The aim is to find the biaxial strain in the (001) plane at which the minimum direct gap of K3Sb (Fm-3m) reaches 1.207 eV, to within 0.008 eV. This is answered with r2SCAN calculations in GPAW 26.7.0. Runs may be carried out at 0, +1.2, +2.4 and +3.6 %, and at no other settings.

A first calculation at 0 % returns 1.373 eV.
The first run was made at one end of the range of settings, and its value came out too high. Only settings on one side of it therefore remain, so +2.4 % was run next, giving 1.270 eV.
The last two points, joined by a straight line, meet the target at around +3.9 %. Taking the nearest available setting, +3.6 %, the result is 1.210 eV.
The target is reached to within tolerance, and the search ends.